**Control of minimum direct gap in Al2BN3 (P3m1) by pressure**

The aim is to find the pressure at which Al2BN3 (P3m1) has a minimum direct gap of 5.618 eV, within 0.020 eV. The minimum direct gap is calculated with mBJ in VASP 6.6.1. Before these calculations, all structures had been relaxed with r2SCAN. The available settings are limited to 0, 2, 4, 6 and 8 GPa.

We start at 0 GPa, which gives 5.503 eV.
The first run sat at the limit of the available settings and fell short of the target. The next run, with 4 GPa, gives 5.669 eV.
A straight line through the last two runs reaches the target at about 2.8 GPa. The nearest available setting is 2 GPa, which gives 5.588 eV.
None of the available settings gives a result within the tolerance. The target 5.618 eV lies between the results of the neighbours 2 GPa and 4 GPa. The closer one is 2 GPa, at 5.588 eV. A linear estimate places the target at about 2.7 GPa.

Each run described above appears in the table below, in the order in which it was made.

| pressure (GPa) | minimum direct gap (eV) |
|---|---|
| 0 | 5.503 |
| 4 | 5.669 |
| 2 | 5.588 |